### Selecting among sulfur-doped crystals a crystal with a chosen substitution energy

This section shows how to search a set of 9 sulfur-doped crystals for a substitution energy of -0.6 eV, within 0.1 eV. The substitution energy of each candidate is calculated in turn with PBE in the unnamed code.

The following table gives the change in volume per atom for every candidate. These values were obtained in earlier calculations.

| candidate | crystal structure | defect | change in volume (%) |
|---|---|---|---|
| Zr8CN7 | C2/m | S-doped, cell of 32 atoms | 2.93 |
| Au2PbP2 | Cmcm | S-doped, cell of 30 atoms | 0.19 |
| TaNbN2 | Imm2 | S-doped, cell of 32 atoms | 2.64 |
| YSc5In2N8 | R3m | S-doped, cell of 48 atoms | 2.18 |
| NbMo3C2N2 | P3m1 | S-doped, +1.2% biaxial strain in the (0001) plane, cell of 32 atoms | 1.30 |
| Mn3O4 | I4_1/amd | S-doped, cell of 28 atoms | 3.85 |
| CaTe | rock salt | S-doped, cell of 32 atoms | -1.80 |
| Sc4In3N7 | C2/m | S-doped, cell of 28 atoms | 4.05 |
| NaSnP | Cmc2_1 | S-doped, +1% biaxial strain in the (10-10) plane, cell of 24 atoms | 0.08 |

Earlier results for sulfur-doped crystals show that those with a larger change in volume per atom mostly have a higher substitution energy. We use this trend to guide our choice.

1. A first calculation is made for S-doped NaSnP. The result is -0.4 eV.
2. This is too high, so we next choose a crystal with a smaller change in volume per atom: S-doped CaTe, whose change in volume per atom is -1.80 %. It gives -0.6 eV.

This crystal therefore meets the target of -0.6 eV, and the search is complete. It took two runs.